We ask at which biaxial strain in the (0001) plane the volume per atom of Ga3InSb2As2 (P3m1) reaches 28.888 Å³, within 0.070 Å³. PBE calculations in the unnamed code answer this. Calculations are available only at 0, +0.8, +1.6 and +2.4 %.

A first run at +0.8 % yields 28.744 Å³.

The value so far is too low. Since stretching a crystal usually gives it more volume, the next run uses +2.4 %. It gives 29.488 Å³.

The results at +0.8 % and +2.4 % lie on either side of the target. A run at +1.6 % gives 29.115 Å³.

Between the neighbouring settings +0.8 % and +1.6 %, the result passes through the target of 28.888 Å³. Neither setting is within the tolerance. The nearest result is 28.744 Å³ at +0.8 %. By linear interpolation, the target would be reached at about +1.11 %.

All runs described above are listed below in order.

```
strain (%),volume per atom (Å³)
0.8,28.744
2.4,29.488
1.6,29.115
```